One by one, 9 crystals that contain gallium are calculated with HSE06 in VASP 6.6.1, with the goal of finding a minimum direct gap of 3.8 eV within 0.1 eV. As a starting point, the following table gives the mean nearest-neighbour distance of each candidate, taken from earlier calculations.

| candidate | mean nearest-neighbour distance (Å) |
|---|---|
| GaIn6Sb7 (R3) | 2.7717 |
| InGaZnO4 (R3m) | 1.9872 |
| GaBiTeO6 (P312) | 1.9782 |
| AgGaS2 (P-4m2) | 2.3645 |
| Ga3In2As5 (Imm2) | 2.4899 |
| AlGa2As2P (Imm2) | 2.3996 |
| Al2GaP3 (Imm2) | 2.3667 |
| Al2Ga4As3P3 (P3m1) | 2.3958 |
| GaSiO3 (P-31m) | 1.8005 |

Earlier results give a useful pointer here: among crystals that contain gallium, those with a larger mean nearest-neighbour distance tend, in most cases, to have a smaller minimum direct gap.

1. The first candidate is GaIn6Sb7, and its minimum direct gap comes out as 0.3 eV.
2. Being below the target, this result leads us to GaBiTeO6, which has a smaller mean nearest-neighbour distance of 1.9782 Å. The calculation returns 3.8 eV.

The search thus ends with this crystal, which matches the target of 3.8 eV within the tolerance. In total it took two runs.